### Selecting from crystals that contain rubidium by band gap

Which of 10 crystals that contain rubidium has a band gap of 1.097 eV, within 0.100 eV? We calculate the band gap one candidate at a time with vdW-DF-C09 in SIESTA. The geometries used here come from an earlier relaxation with PBEsol.

The table below gives the known mean atomic mass of each candidate.

\begin{tabular}{lr}
\hline
candidate & mean atomic mass (u) \\
\hline
RbLuTe2 (I4/mcm) & 128.9 \\
RbKCr2O3 (R-3m) & 39.5 \\
Cs3RbBa4I12 (Pm) & 127.8 \\
RbInS2 (I-42d) & 66.1 \\
RbMnSb (P4/nmm) & 87.4 \\
RbKSn2O3 (R-3m) & 58.6 \\
Rb3I2Br (P4/mmm) & 98.4 \\
RbKCo2O3 (R-3m) & 41.5 \\
Rb2SnPbIBr5 (Pmmm) & 102.3 \\
RbKMn2O3 (R-3m) & 40.3 \\
\hline
\end{tabular}

We let earlier results for crystals that contain rubidium guide the choice. In those, the ones with a higher mean atomic mass mostly have a larger band gap.

Our first calculation is for Rb3I2Br, and it gives a band gap of 3.503 eV.

Too high. We move to RbKCr2O3, whose mean atomic mass is lower at 39.5 u, and get 0.000 eV.

From a straight line through the last two points, the target should sit at a mean atomic mass of about 57.9 u. RbKSn2O3, at 58.6 u, is the closest one left and gives 1.089 eV.

With this result within the tolerance, we have found our crystal after three runs in total.